The thickness of a film with (100) faces is varied until the electron affinity of SnO2 (rutile), calculated with HSEsol in VASP, lies within 0.1 eV of 6.0 eV. Before these calculations, all structures had been relaxed with PBEsol. Calculations are available only at 4.8, 7.1, 9.5 and 11.9 Å.

The search starts at 11.9 Å, which gives 6.4 eV.
At the first setting, which lies at one end of those available, the value is too high. It follows that the next candidate is 9.5 Å. This run gives 6.3 eV.
The target is still further on, so 7.1 Å comes next. It gives 6.2 eV.
Right direction, not far enough: the next run, at 4.8 Å, gives 6.0 eV.
The result is within the tolerance, and no further run is needed.